**Setting the volume per atom of TaNbW2C2N2 (Pmm2) by adjustment of biaxial strain in the (001) plane**

For TaNbW2C2N2 (Pmm2), the biaxial strain in the (001) plane is varied until the calculated volume per atom equals 10.891 Å³ within 0.040 Å³. All runs use r2SCAN in VASP 6.6.1. Only the following settings can be evaluated: 0, +1.5, +3 and +4.5 %.

The search begins at 0 %, which gives 10.662 Å³. With the result too low, the next setting is chosen on the side indicated by physics: stretching a crystal usually gives it more volume. The run at +1.5 % returns 10.900 Å³. The result agrees with the target of 10.891 Å³ within the tolerance, so no further runs are needed.